The question is which of 13 crystals of space group Cm has a minimum direct gap of 2.079 eV, within 0.100 eV. The minimum direct gap is calculated with r2SCAN in VASP 6.6.1, one candidate after the other. The table lists the volume per atom of each candidate from earlier calculations.

```
candidate      volume per atom (Å³)
Al3In2SbAs4                   26.09
Al3Ga3Sb2As3P                 24.28
In8AsP7                       26.06
La4SeS3O4                     19.86
AlIn5N6                       14.67
Hf2TiGeO8                     12.93
Al2GaInN4                     11.87
CdZnS2                        22.31
In2SiGeO7                     12.50
Y3Sc2In3N8                    13.13
In5As2P3                      26.80
Al2GaInSb4                    30.68
AlGa2Sb3                      29.08
```

For crystals of space group Cm, earlier results link the two properties. Those with a larger volume per atom mostly have a smaller minimum direct gap. The next candidate is chosen on this basis.

First candidate: Hf2TiGeO8. Result: 3.488 eV. Above the target, so we move to a larger volume per atom. CdZnS2 has 22.31 Å³ and gives 1.996 eV. This crystal is the match. The search took two runs.